# Searching crystals that contain tantalum for a target transverse speed of sound

In this example we search 11 crystals that contain tantalum for a transverse speed of sound of 3.21 km/s, allowing 0.05 km/s, and we calculate the transverse speed of sound of one candidate at a time with PET-OMat-S in UPET. We already know the mean atomic mass of all the candidates, and it is given in the following table.

```
candidate,mean atomic mass (u)
Ta2WC3 (P-3m1),97
TaAl6Cu2Mo2 (Cm),60
ZrTaInC (P-6m2),100
TaPb2BiS6 (C2/m),100
Ta3NbAl8 (P3m1),71
TaNb3C4 (C2/m),63
ZrTaC (P3m1),95
HfTa2WSi4 (Pm),105
TiTaSi3Ge (C2),64
TiTa7C8 (Pmmm),88
TaNbV2O8 (C222),42
```

Since earlier results for crystals that contain tantalum mostly pair a higher mean atomic mass with a lower transverse speed of sound, we can use the mean atomic mass to steer the search among these candidates.

For the first candidate, ZrTaC, the transverse speed of sound comes to 2.67 km/s. Since the value is too low, the search turns to a lower mean atomic mass, choosing Ta3NbAl8 (71 u). It gives 3.21 km/s. The result lies close enough to the target of 3.21 km/s, and this crystal is therefore the one sought.